Which of 9 crystals with the cubic perovskite structure that contain fluorine has a mean nearest-neighbour distance of 2.22 Å, within 0.01 Å? To answer this, candidates are calculated one after another using PET-OMAD-S in UPET. The mean atomic mass is already known for every candidate and is listed below.

```
candidate  mean atomic mass (u)
CsCdF3                     60.5
KMgF3                      24.1
LiZnF3                     25.9
CsMgF3                     42.8
RbMgF3                     33.4
NaMgF3                     20.9
CsHgF3                     78.1
KCdF3                      41.7
RbZnF3                     41.6
```

In earlier work on crystals with the cubic perovskite structure that contain fluorine, those with a higher mean atomic mass were mostly found to have a larger mean nearest-neighbour distance. Candidates are picked with this in mind.

The first candidate is RbMgF3, whose mean nearest-neighbour distance comes out at 2.20 Å. Since the result is below the target, RbZnF3 is chosen next for its higher mean atomic mass of 41.6 u. Its result is 2.22 Å. RbZnF3 gives 2.22 Å, close enough to 2.22 Å. The search took two runs.